# Among crystals that contain silver, a crystal with the wanted minimum optical phonon frequency

Which of 11 crystals that contain silver has a minimum optical phonon frequency of 25.7 cm⁻¹, within 2.0 cm⁻¹? To answer this, we run PBE calculations in SIESTA, one candidate at a time. The following table shows the bulk modulus of the candidates, which earlier calculations provide.

| candidate | structure | bulk modulus (GPa) |
|---|---|---|
| LiAgO | P4/mmm | 76.6 |
| ScAgF4 | R-3m | 82.6 |
| InAg2Sn | Cmmm | 64.5 |
| Zn2AgAu | Heusler | 126.5 |
| ZnAgPt2 | P4/mmm | 172.1 |
| Al2CuAg2 | C2/m | 100.2 |
| InAg6Sn | P4/mmm | 81.1 |
| TaAgRu2 | Heusler | 232.1 |
| Ag3Sb | Cu3Au type | 82.9 |
| AgWO3 | cubic perovskite | 224.4 |
| FeAgAs | P4/nmm | 114.7 |

The choice follows a trend from earlier results. In crystals that contain silver, the minimum optical phonon frequency is mostly higher when the bulk modulus is higher.

We begin the search with InAg6Sn. Its minimum optical phonon frequency comes out as 58.3 cm⁻¹. Because the result is too high, we move to a lower bulk modulus and choose InAg2Sn (64.5 GPa). Its result is 26.5 cm⁻¹. That is close enough to 25.7 cm⁻¹, and the search ends with this crystal.